Which of 8 crystals that contain yttrium has a longitudinal speed of sound of 4.36 km/s within 0.10 km/s? To answer this, candidates were calculated one after another using SevenNet-l3i5 as implemented in SevenNet 0.13.0.

The mean nearest-neighbour distance of each candidate, as known from earlier calculations, is listed in the table below.

```
candidate,structure,mean nearest-neighbour distance (Å)
YScAl2O6,R3,1.988
Y2InCu,P4/mmm,3.169
YAlO3,R32,2.026
YAlGa4N6,Cm,1.956
YGaO3,P6_3/mmc,2.011
Y2ZrHfO7,Imma,2.138
YNiSb,half-Heusler,2.754
LaLuYScO6,R3,2.185
```

Earlier results for crystals that contain yttrium show that those with a larger mean nearest-neighbour distance mostly have a lower longitudinal speed of sound, and this trend was used to guide the choice of candidates. For YAlO3, taken first, the result is 7.43 km/s. This is too high, so a crystal with a larger mean nearest-neighbour distance was chosen next: Y2InCu, with a mean nearest-neighbour distance of 3.169 Å. It gives 3.95 km/s. Being below the target, this result points to a smaller mean nearest-neighbour distance. YNiSb, with 2.754 Å, was therefore calculated next and gives 4.61 km/s. Although the rule guiding the search, combined with the results of three runs, indicates that the desired crystal should have a mean nearest-neighbour distance of between 2.754 Å and 3.169 Å, none of the candidates still to be tried lies in that range, and the search therefore ends here. The value closest to the target of 4.36 km/s was 4.61 km/s, for YNiSb.